Using the unnamed code and r2SCAN, the density of 9 crystals that contain copper is calculated one candidate at a time until a value of 6.6 g/cm³ within 0.3 g/cm³ is found. Each candidate is listed below with its known mean atomic mass.

```
candidate           mean atomic mass (u)
Nb2CuRu (I4/mmm)                    87.6
CuAg2Sn3 (R-3c)                    105.9
GaCu3 (Cu3Au type)                  65.1
Na6CuAuO4 (Cmmm)                    38.5
InCuPd2 (P-6m2)                     97.8
Al4Cu15 (P4/mmm)                    55.8
NbCu2Ir (P4/mmm)                   103.1
Rb5CuSe3 (P-62m)                    80.9
LaCu5 (P6/mmm)                      76.1
```

Among crystals that contain copper, a higher mean atomic mass has mostly gone with a higher density in earlier results. The choice of candidate is guided by this. The density of Rb5CuSe3, taken first, comes out as 3.4 g/cm³. As the last value lies below the target, NbCu2Ir, with a higher mean atomic mass of 103.1 u, follows. It yields 12.3 g/cm³. By linear estimate, the target corresponds to a mean atomic mass of about 88.9 u. The next candidate is therefore Nb2CuRu, whose mean atomic mass is 87.6 u. It gives 9.6 g/cm³. For the target of 6.6 g/cm³, the mean atomic mass of the wanted crystal is placed between 80.9 u and 87.6 u by the results so far and the search rule. No remaining candidate was found in this range. Of the three runs made, the closest result was given by Nb2CuRu, at 9.6 g/cm³.